The target here is a mean nearest-neighbour distance of 2.8289 Å for Sn2Pb4TeSeS4 (Amm2), accepted within 0.0009 Å. Runs at different values of the biaxial strain in the (001) plane are calculated with SevenNet-0 in SevenNet 0.13.0 until one meets it. Only the settings -0.5, 0, +0.5 and +1 % can be computed.

The starting point is +0.5 %, and the result there is 2.8253 Å.

The value so far is too low, but one run gives no direction. A second run at 0 % gives 2.8295 Å. The search is complete after two runs, because this value is within the tolerance.